Matching a wanted maximum zone-centre phonon frequency without LO shift across crystals of space group C2/m

Among 12 crystals of space group C2/m, one with a maximum zone-centre phonon frequency without LO shift of 234 cm⁻¹ within 20 cm⁻¹ is sought. PET-OMat-S calculations in UPET, one candidate at a time.

Earlier calculations give the mean nearest-neighbour distance of each candidate:

| candidate | mean nearest-neighbour distance (Å) |
|---|---|
| Zr4Hf3N7 | 2.263 |
| Li4BrCl3 | 2.562 |
| Co3NiPd2O6 | 1.925 |
| Zr5Hf2N7 | 2.264 |
| Ge3Sn2S5 | 2.667 |
| NbW2Si6 | 2.642 |
| WMoSi2Ge2 | 2.653 |
| FeNi4Pd2 | 2.504 |
| Hf2W2N5 | 2.113 |
| HfTiMo2Si4 | 2.536 |
| Zr8C3N5 | 2.308 |
| Ga2Ru3Sb2 | 2.577 |

Among crystals of space group C2/m, those with a larger mean nearest-neighbour distance have mostly had a lower maximum zone-centre phonon frequency without LO shift in earlier results, which guides the search.

For NbW2Si6, the first candidate, maximum zone-centre phonon frequency without LO shift is 413 cm⁻¹. The value is above the target, so the next candidate has a larger mean nearest-neighbour distance. This is Ge3Sn2S5 (2.667 Å), which gives 226 cm⁻¹. Close enough to 234 cm⁻¹, so this is the crystal sought.